### Matching a desired Debye temperature within a set of crystals that contain hafnium

Our question is which of 9 crystals that contain hafnium has a Debye temperature equal to 486.05 K, within a tolerance of 10.00 K. We answer it by calculating one candidate at a time, with PET-MAD-S 1.6+D3(BJ) in UPET.

The table below lists the volume per atom of each candidate, as known from earlier calculations.

| candidate | volume per atom (Å³) |
|---|---|
| HfPtGe (half-Heusler) | 18.877 |
| Hf3Si3N8 (R3) | 11.433 |
| HfNF (half-Heusler) | 11.213 |
| HfSi3O8 (P2/m) | 8.839 |
| HfTiS4 (I-4) | 26.195 |
| HfO2 (Pa-3) | 11.365 |
| HfSnS4 (Imma) | 22.890 |
| Zr3HfSi4S4 (I4mm) | 16.666 |
| HfPtSi (half-Heusler) | 18.372 |

It helps to know a trend seen in earlier results for crystals that contain hafnium: a larger volume per atom usually comes with a lower Debye temperature. We rely on this trend when picking candidates.

The first candidate is HfPtGe, with a calculated Debye temperature of 259.26 K. The result falls short of the target. Following the rule of thumb, we move to a smaller volume per atom and calculate Hf3Si3N8, whose volume per atom is 11.433 Å³. The result is 493.15 K. This is the crystal we were looking for, and the search ends here after two runs.